Question: which strain along [100] under uniaxial stress gives CuAg5Sn2 (Pmm2) a volume per atom of 17.587 Å³, to within 0.008 Å³? Runs with VASP at the PBEsol level settle it. The calculations are limited to -1.5, -0.75, 0, +0.75 and +1.5 %.

At -1.5 %, the starting value is 17.416 Å³. So far the result is too low, and stretching a crystal usually gives it more volume. The search therefore moves to 0 %, with 17.488 Å³.

From a straight line through the last two runs, the estimate is +2.06 %. The run at +1.5 %, nearest to it, gives 17.581 Å³. The target, 17.587 Å³, is met within tolerance, and the search ends.